**Finding the pressure that gives TiWN2 (R-3m) a chosen lattice parameter c**

We look for the pressure that brings the lattice parameter c of TiWN2 (R-3m) to 15.12 Å, with a tolerance of 0.01 Å, using r2SCAN+rVV10 calculations in VASP 6.6.1. Calculations can only be run at the following settings: 0, 1.5, 3 and 6 GPa.

The first run, at 6 GPa, gives 15.08 Å. Our value is too low. It is known that pressure usually shortens the lattice parameters, so the search continues with 1.5 GPa. This gives 15.14 Å. A straight line through the last two runs reaches the target at about 3.0 GPa. The nearest available setting is 3 GPa, which gives 15.12 Å. This is within the tolerance, so the search stops here.